### Adjusting the density of Al2SbAs (R3m) by varying the share of As replaced by P

Here the aim is to adjust the share of As replaced by P until the density of Al2SbAs (R3m) comes within 0.020 g/cm³ of 3.415 g/cm³. Each run is a calculation with PBE in the unnamed plane-wave code. Only the settings 0, 33.3, 66.7 and 100 % are available for the calculations.

Our starting point is 33.3 %, which gives 3.736 g/cm³. This is too high. Since a single run does not tell us in which direction to go, we make a second run at 66.7 %, which gives 3.573 g/cm³.

If we draw a straight line through the last two runs, it meets the target at roughly 99 %. We therefore take the nearest available setting, 100 %, and obtain 3.402 g/cm³. This is within the tolerance of the target, so the search ends here after three runs.

All of the calculations described above are gathered below, listed in the order in which they were made.

| share replaced (%) | density (g/cm³) |
|---|---|
| 33.3 | 3.736 |
| 66.7 | 3.573 |
| 100 | 3.402 |